The aim of this part of the work was to locate the share of Pt replaced by Pd for which the volume per atom of Pt2SiGe (Pmc2_1) equals 16.12 Å³ within a tolerance of 0.01 Å³. The calculations were carried out with PBE in CP2K. Since runs are possible only at 0, 25, 50, 75 and 100 %, the answer is restricted to these values.

At 75 %, the initial run gives 16.06 Å³. Being too low, this result called for a second run to establish the direction of change. At 25 %, we obtain 16.18 Å³. Drawing a straight line through the last two points suggests that the target is reached at roughly 50 %. At the nearest available setting, 50 %, the calculation yields 16.11 Å³. This value lies within the tolerance, so the search was complete after three runs.